## Pressure and the lattice parameter c of I (I4/mmm)

The pressure is varied until the calculated lattice parameter c of I (I4/mmm) comes within 0.0500 Å of 6.4997 Å. All runs use r2SCAN+D3(BJ) in GPAW. The setting can take only the values 0, 2, 4 and 6 GPa, and no others are available for calculation.

The initial run is made at 4 GPa and gives 6.7148 Å.

At this stage the result was too high. It is known that pressure usually shortens the lattice parameters. Accordingly, the search moved to 6 GPa, where the calculated value was 6.5285 Å. The target of 6.4997 Å is reached at 6 GPa, with a value of 6.5285 Å. This completes the search after two runs.